The aim here is to find the biaxial strain in the (10-10) plane at which Sc2In (P6_3/mmc) has a volume per atom of 22.0 Å³ to within 0.1 Å³. We address this with PET-OMAD-S in UPET. Runs are available at -3.6, -2.4, -1.2 and 0 % and at no other settings.

Beginning at 0 %, we find 22.3 Å³. The value so far is too high. Since stretching a crystal usually gives it more volume, the next run moved to -2.4 %, which gave 21.6 Å³. The linear estimate based on the last two runs is about -1.0 %. Running at -1.2 %, the nearest setting on offer, gives 21.9 Å³. This is close enough to 22.0 Å³ to satisfy the tolerance, and the search stops at this point.